Which of 12 films with (100) faces has a minimum direct gap of 0.5 eV, within 0.1 eV? The minimum direct gap is calculated with PBE in Quantum ESPRESSO, one candidate at a time.

The table below lists the mean nearest-neighbour distance for each candidate, taken from earlier calculations.

| candidate | crystal structure | film | mean nearest-neighbour distance (Å) |
|---|---|---|---|
| AlIn2N3(100) | Cmc2_1 | 10.3 Å | 1.980 |
| TaSi2BiO8(100) | I-4m2 | 6.9 Å | 1.731 |
| HfSiSe(100) | P4/nmm | 7.1 Å | 2.609 |
| KAlF4(100) | – | 7 Å, F at the surface | 1.871 |
| SiO2(100) | C222_1 | 13.1 Å | 1.593 |
| TiWO5(100) | Pmn2_1 | 9.5 Å | 1.786 |
| SnPb4Se5(100) | I4/mmm | 4.4 Å | 2.840 |
| HfGeO4(100) | Cmmm | 6.5 Å | 1.899 |
| LiP5(100) | Pna2_1 | 15.7 Å | 2.269 |
| Sr2HfTiO6(100) | I4/m | 5.7 Å | 2.027 |
| SnO2(100) | rutile | 9.7 Å | 2.057 |
| BaGaCuP2(100) | I-4m2 | 4.0 Å | 2.464 |

Among films with (100) faces, a larger mean nearest-neighbour distance mostly goes with a smaller minimum direct gap, according to earlier results. This helps us choose the next candidate.

We start with LiP5(100). The calculation gives 0.8 eV.

We are above the target, so we move to BaGaCuP2(100), with a larger mean nearest-neighbour distance of 2.464 Å. Its result is 0.5 eV.

This crystal meets the requirement, and we stop here after two runs.